To find which of 14 crystals that contain aluminium reaches a shear modulus of 167.2 GPa within 6.0 GPa, the candidates are calculated one by one with PET-MAD-S 1.6+D3(BJ) in UPET. Values of the formation energy, known from earlier calculations, are collected below for all candidates.

| candidate | formation energy (eV/atom) |
|---|---|
| Sc4AlGaN6 (Pmmn) | −1.7797 |
| Al3SbAs2 (Imm2) | −0.4486 |
| Al2Ga2InN5 (Cm) | −0.9618 |
| AlAgHg2Te4 (I-42m) | −0.2944 |
| Al6As5P (P3m1) | −0.6048 |
| Al2BP2N (P3m1) | −0.5962 |
| ScAlGaN3 (I4mm) | −1.3093 |
| Al2AsP (R3m) | −0.6503 |
| Sc2Al2GaN5 (C2/m) | −1.5456 |
| Al6SbAs4P (C222) | −0.5293 |
| Al4Se3S (P-6m2) | −0.8638 |
| AlB2PN2 (Cm) | −0.6376 |
| AlCd2AgTe4 (I-42m) | −0.4795 |
| Al2PN (R3m) | −0.8267 |

For crystals that contain aluminium, earlier results indicate that a higher formation energy usually comes with a lower shear modulus. The search uses this as a guide.

1. A first calculation for Al3SbAs2 yields 35.1 GPa.
2. Too low a result points to a lower formation energy, and Sc2Al2GaN5, at −1.5456 eV/atom, is calculated next, yielding 171.7 GPa.

Here the tolerance is met, and this crystal is the one that was looked for.